Using PBE in Quantum ESPRESSO 7.5, we search for the biaxial strain in the (111) plane at which the mean nearest-neighbour distance of KF (rock salt) equals 2.7398 Å, give or take 0.0020 Å. Calculations are available only at 0, +1.2, +2.4 and +3.6 %, so the answer has to be one of these settings.

At 0 %, the starting point, the result is 2.7022 Å. The value so far is too low. Since stretching a crystal usually moves its atoms apart, the next setting to try is +1.2 %, which gives 2.7150 Å.

The linear estimate from the last two runs is about +3.5 %. The nearest setting we can use is +3.6 %, giving 2.7400 Å. We have thus reached 2.7398 Å within the tolerance, and the search finishes here.